Finding a crystal with a chosen ionisation energy among films that contain magnesium

Among 10 films that contain magnesium, I looked for one with an ionisation energy of 5.97 eV, within 0.09 eV. I calculated the ionisation energy with r2SCAN in GPAW, one candidate at a time. Here are the candidates with their band gap, as found in earlier calculations:

| candidate | crystal structure | film | band gap (eV) |
|---|---|---|---|
| LiMgAs(110) | half-Heusler | 4.4 Å | 2.004 |
| Mg4HgTe5(100) | I-4 | 5.1 Å | 2.326 |
| Mg2Ge(110) | antifluorite | 11.2 Å | 0.477 |
| Cs2MgCdBr6(10-10) | P-3m1 | 13.1 Å | 4.055 |
| MgCdTe2(11-20) | P3m1 | 9.2 Å | 2.532 |
| KMgBi(100) | P4/nmm | 7.3 Å | 0.744 |
| MgInBr3(001) | Pnma | 22.7 Å | 2.300 |
| MgS(001) | rock salt | 10.4 Å | 3.614 |
| MgZn2O3(010) | Imm2 | 19.4 Å | 2.044 |
| MgCdSeS(11-20) | P3m1 | 6.2 Å | 2.762 |

I chose candidates using a trend from earlier results for films that contain magnesium. Within this group, a larger band gap is mostly accompanied by a higher ionisation energy.

The search began with Mg4HgTe5(100), which gave an ionisation energy of 5.86 eV. Too low. I picked MgCdTe2(11-20) next, with a larger band gap of 2.532 eV, and obtained 5.93 eV. This crystal is the one I was looking for, so the search ends here.